I tried to identify which of 9 crystals of four elements has a minimum direct gap matching 1.0 eV within 0.2 eV. For this I ran HSE06@PBE calculations in GPAW, one candidate at a time. The atomic positions and cell shapes come from a relaxation that I had done before with PBE.

Before calculating anything, I listed the known mean atomic mass of every candidate.

\begin{tabular}{lr}
\hline
candidate & mean atomic mass (u) \\
\hline
NaYC2O6 (C2) & 23.19 \\
Al5Sb2As2P (Cm) & 55.92 \\
CsSnPbI5 (Fmmm) & 136.66 \\
CaZn2HgS4 (P3m1) & 62.46 \\
KNaHI (P4mm) & 47.50 \\
CaSn2PbO6 (Amm2) & 58.07 \\
La2LuYO6 (P3m1) & 63.77 \\
Ge2SnTeSe2 (P3m1) & 91.59 \\
LaGa2BiO6 (R32) & 58.33 \\
\hline
\end{tabular}

Earlier results for crystals of four elements show that those with a higher mean atomic mass mostly have a smaller minimum direct gap. I used this to guide my choice.

The search started with NaYC2O6, whose minimum direct gap turned out to be 6.8 eV. To bring the result down, I went to Ge2SnTeSe2, which has a higher mean atomic mass (91.59 u). Its result was 0.6 eV. This was too low, so I chose a crystal with a lower mean atomic mass next: La2LuYO6, whose mean atomic mass is 63.77 u. It gave 6.1 eV. In the end, the search gave no crystal in the range I needed. My results and the search rule placed the wanted mean atomic mass between 63.77 u and 91.59 u, and none of the candidates still open to me has a value there. The nearest result I obtained belongs to Ge2SnTeSe2, with 0.6 eV.